What strain along [010] under uniaxial stress brings the volume per atom of KTlO (C2/m) to 22.844 Å³, within 0.020 Å³? This was settled by calculations with PBEsol, using VASP. Only -3.6, -2.4, -1.2 and 0 % are available as settings for these runs.

At 0 %, the first run gave 22.990 Å³. It is known that stretching a crystal usually gives it more volume. With the current value too high, the search was therefore moved to -2.4 %, where 22.697 Å³ was found. The last two runs, joined by a straight line, reach the target at about -1.2 %. The run at -1.2 %, the nearest available setting, gave 22.846 Å³. This lies within the tolerance, and the search was stopped after three runs.